Question: at which share of Mo replaced by W does the bulk modulus of CoIrMo6 (Pm-3) reach 279.4 GPa, within 0.7 GPa? Calculations with PET-OMat-S in UPET are used to answer it. Runs are available only at 33.3, 50, 83.3 and 100 %.

A first calculation at 83.3 % returns 276.2 GPa.
Too low. With only one point the direction is unclear, so 33.3 % was tried next, giving 265.0 GPa.
A straight line through the last two runs reaches the target at about 98 %. The nearest available setting is 100 %, which gives 279.6 GPa.
With 279.6 GPa at 100 %, the target is reached in three runs.